## Screening of crystals of space group Amm2 for a chosen maximum zone-centre phonon frequency without LO shift

I wanted to find which of 11 crystals of space group Amm2 has a maximum zone-centre phonon frequency without LO shift of 368.00 cm⁻¹, within 20.00 cm⁻¹, calculating the maximum zone-centre phonon frequency without LO shift for one candidate at a time with PBEsol in VASP. The bulk modulus of each candidate is known from earlier calculations and is listed below.

| candidate | bulk modulus (GPa) |
|---|---|
| Al4SbAs3 | 66 |
| AlB3N4 | 308 |
| Al4P3N | 98 |
| Ta2MoCN2 | 325 |
| Zn3CdO4 | 119 |
| BaSrZr2O6 | 149 |
| TiNbAl4 | 126 |
| Al4As3P | 76 |
| ScTaPb2O6 | 121 |
| Si3PbC4 | 182 |
| Ba2TiSnO6 | 134 |

Earlier results for crystals of space group Amm2 show that those with a higher bulk modulus mostly have a higher maximum zone-centre phonon frequency without LO shift. I use this to guide the choice. My first calculation was for Si3PbC4. It gave 854.34 cm⁻¹. The result is above the target. Next came Al4SbAs3, with a lower bulk modulus of 66 GPa, which gave 370.61 cm⁻¹. This crystal is the one I was looking for.